The goal is an entropy at 298 K of 36.99 J/(K·mol of atoms), within 0.80 J/(K·mol of atoms). There are 14 crystals that contain lithium to choose from, and each is calculated with PBEsol in VASP only when needed. For each candidate, the mean nearest-neighbour distance was obtained in earlier calculations. The values are collected here.

```
candidate     structure  mean nearest-neighbour distance (Å)
Li2SiO3          Cmc2_1                                1.726
LiPt            WC type                                2.626
LiCdP      half-Heusler                                2.617
Li2CuSb           F-43m                                2.709
LiGa2Ir         Heusler                                2.605
LiIn2Pt         Heusler                                2.819
BaLi          CsCl type                                3.748
LiYS2              R-3m                                2.692
BaLiAs         P6_3/mmc                                2.908
LiGaSe2           I-42d                                2.441
Na7LiS4           P-43m                                2.752
BaLiAs            P-6m2                                2.878
LiZnN      half-Heusler                                2.104
LiHgP      half-Heusler                                2.625
```

Earlier results for crystals that contain lithium show that those with a larger mean nearest-neighbour distance mostly have a higher entropy at 298 K, and this guides the choice.

The search begins with Na7LiS4, whose entropy at 298 K is 30.93 J/(K·mol of atoms). The result is too low, so the search moves to a larger mean nearest-neighbour distance. For BaLiAs (P6_3/mmc), with 2.908 Å, the value is 37.02 J/(K·mol of atoms). That is within the tolerance, so this crystal is the answer, found after two runs.